At which biaxial strain in the (0001) plane does the density of AlAgS2 (P3m1) reach 4.812 g/cm³, within 0.020 g/cm³? Calculations with WC in ABINIT 10.8.3 are used to answer this question. Within this study, a crystal can be computed at -3, -1.5, 0, +1.5 and +3 % only.

An initial run is made at 0 %, and it gives 4.596 g/cm³.

It is well established that stretching a crystal usually lowers its density. As the current result was too low, the setting −3 % was the sensible next choice, and it returned 4.801 g/cm³.

The value is acceptably close to 4.812 g/cm³, and no further runs are required.